At which share of Al replaced by Sc does the density of AlN (P4_2/mnm) come to 3.202 g/cm³, within 0.008 g/cm³? I settle this with PET-OMat-S+D3(BJ) calculations in UPET. I can run the calculations only at the following settings: 0, 25, 50 and 75 %.

I start at 0 %. The result is 3.140 g/cm³.

Because the starting setting was already at the edge of the range and its result was too low, the search can only move in one direction. I take 25 % and obtain 3.206 g/cm³. This is close enough to 3.202 g/cm³, so no further run is needed.